The question here is at which share of Ge replaced by Si the density of Ge3N4 (Fd-3m) reaches 6.31 g/cm³, within 0.10 g/cm³. We answer it with PBE calculations in VASP. Only the settings 0, 16.7, 50, 83.3 and 100 % were available for the runs.

The first run, at 50 %, gives 5.27 g/cm³. Because the value lies below the target and the direction is not yet known, we add a run at 100 %. It yields 3.95 g/cm³. A straight line through the last two runs reaches the target at about 11 %. The nearest available setting is 16.7 %, which gives 6.01 g/cm³. Based on a linear estimate through the last two runs, the target should lie at about 5 %. At 0 %, the nearest available setting, the result is 6.34 g/cm³. This is within the tolerance, and the search ends with four runs in total.